Which of the 11 films with (001) faces has an ionisation energy of 5.00 eV, within 0.10 eV? To answer this, candidates were calculated one after another with PBE in CP2K.

The table below gives the band gap of every candidate as known from previous calculations.

| candidate | crystal structure | film | band gap (eV) |
|---|---|---|---|
| Hf2S3O(001) | P2_1 | 13.1 Å | 1.48 |
| Ta3N5(001) | Cmcm | 10.3 Å | 1.25 |
| MoSBr(001) | F-43m | 15.1 Å | 0.52 |
| PbSe(001) | rock salt | 15.5 Å | 0.76 |
| CaMoO4(001) | I4_1/a | 11.6 Å | 3.17 |
| NaLuO2(001) | I4_1/amd | 7.5 Å | 2.84 |
| Ca3Sn2Br10(001) | – | 11 Å, Sn at the surface | 2.84 |
| ScN(001) | rock salt | 6.8 Å | 0.17 |
| ZnP2(001) | P2_1/c | 3.7 Å | 0.88 |
| SrTe2(001) | Pa-3 | 7.9 Å | 1.53 |
| AlPO4(001) | P2_1 | 4.5 Å | 5.58 |

In previous work on films with (001) faces, crystals with a larger band gap were found for the most part to have a higher ionisation energy. This observation informed the order in which candidates were examined. The search started with CaMoO4(001), yielding 7.54 eV. The result lies above the target. The next candidate, MoSBr(001), has a smaller band gap (0.52 eV) and gave 5.01 eV. As the value lies within the tolerance, this is the crystal sought, found after two runs.